We want a lattice parameter a of 3.5441 Å for Ca3BN3 (P4/mmm), within 0.0100 Å. The setting to change is the share of Ca replaced by Zn. All runs are PBE calculations in VASP. The available settings are 0, 33.3, 50, 83.3 and 100 %. Runs at any other setting are not possible.

We begin with 0 % and obtain 3.5707 Å. We started at an extreme setting. The value there is too high. This leaves settings on one side only. Next comes 33.3 %, with a result of 3.4958 Å. The search ends without a match. The settings 0 % and 33.3 % are next to each other, and 3.5441 Å lies between their results. Both miss the tolerance. 0 % comes closest, at 3.5707 Å. Linear interpolation between the two gives about 12 %.